It was to be determined at which biaxial strain in the (0001) plane the band gap of SiSnC2 (R3m) comes to 2.07 eV within 0.01 eV. Calculations were performed with GPAW at the GLLB-SC level. All structures had been relaxed previously, using PBEsol. Only the settings 0, +0.8, +1.6 and +2.4 % can be used for the runs.

The first run, at 0 %, gave 1.89 eV.

A value below the target was obtained in the first run, which used a setting at one end of the range. The search is therefore continued on the one remaining side, with +1.6 %. The result is 2.07 eV.

This lies within the tolerance, and the search is ended.